## Share of In replaced by Ga and the lattice parameter a of InSbTe3 (single layer)

This section asks one question. What share of In replaced by Ga gives InSbTe3 (single layer) a lattice parameter a of 4.1148 Å, within 0.0100 Å? Runs with PBEsol in GPAW settle it. The calculations can be done at 0, 33.3, 66.7 and 100 % only.

A first run at 100 % gives 4.0856 Å. The search started from an extreme setting. That run gave a value that was too low. All remaining settings therefore lie on one side. The next choice was 33.3 %, which gave 4.1866 Å.

Drawing a straight line through the last two results gives about 81 %. The run at 66.7 %, the nearest setting, yields 4.1401 Å. Between the neighbouring settings 66.7 % and 100 %, the result passes the target of 4.1148 Å. Neither result is within the tolerance. The closest value is 4.1401 Å, from 66.7 %. A straight line between the two points meets the target at about 82 %.

The table below lists all runs in the order they were made.

| share replaced (%) | a (Å) |
|---|---|
| 100 | 4.0856 |
| 33.3 | 4.1866 |
| 66.7 | 4.1401 |